Which of 13 sheets that contain nickel has an ionisation energy of 8.391 eV, within 0.090 eV, is determined by calculating the ionisation energy of one candidate at a time with rev-vdW-DF2 in VASP.

The table below lists the band gap of each candidate, taken from earlier calculations.

| candidate | form | band gap (eV) |
|---|---|---|
| NiO2 | single layer | 1.295 |
| NiPO3 | single layer | 0.894 |
| NiCl2O8 | 2 layers | 1.451 |
| TiNiCl6 | 2 layers | 1.189 |
| NiCl2 | single layer | 0.964 |
| NiPbI4 | 2 layers | 0.502 |
| NiSnBr6 | 2 layers | 1.059 |
| V2NiO6 | 2 layers | 0.881 |
| MnNi2Cl6 | 2 layers | 0.472 |
| CoNiBr4 | single layer | 0.000 |
| Ni2BrCl3 | single layer | 0.740 |
| NiPtO4 | 2 layers | 0.458 |
| NiH2O2 | 3 layers | 0.860 |

Within sheets that contain nickel, earlier results associate a larger band gap mostly with a higher ionisation energy, which guides the choice. The first calculation, for CoNiBr4, gives 5.968 eV. This is below the target, so a crystal with a larger band gap is taken next: Ni2BrCl3, with a band gap of 0.740 eV. It gives 6.386 eV. As the result lies below the target, NiO2 is chosen next for its larger band gap of 1.295 eV. It yields 8.445 eV. This lies within the tolerance, which identifies this crystal as the one sought.